The question here is which pressure gives TiCu (P4/nmm) a density of 7.063 g/cm³, within 0.030 g/cm³, and we settled it with PBE calculations in GPAW. Calculations are available only at 0, 4, 8 and 16 GPa, so the answer is limited to these settings.

The search began at 0 GPa, where the value is 6.387 g/cm³.

So far the result is too low. Because pressure raises the density, the search continued with 8 GPa and obtained 6.742 g/cm³.

A straight line through the last two runs reaches the target at about 15.2 GPa. The nearest available setting is 16 GPa, which gives 7.046 g/cm³.

With this the target of 7.063 g/cm³ is met within the tolerance, and the search is complete.